How I found the pressure for a chosen density in SnPbO3 (cubic perovskite)

The question is at which pressure the density of SnPbO3 (cubic perovskite) reaches 9.361 g/cm³, within 0.020 g/cm³. I answered it with revTPSS calculations in VASP. I can only run the calculations at 0, 2, 4 and 8 GPa, so the answer has to come from one of those settings.

My first run was at 0 GPa, which gives 9.150 g/cm³. So far the value is too low. We know that pressure raises the density, so the next setting I tried was 2 GPa. It gave 9.257 g/cm³. Linearly, the last two runs point to about 3.9 GPa. I used 4 GPa, the nearest available setting, which comes out at 9.359 g/cm³. This is close enough to 9.361 g/cm³, so no further runs were needed.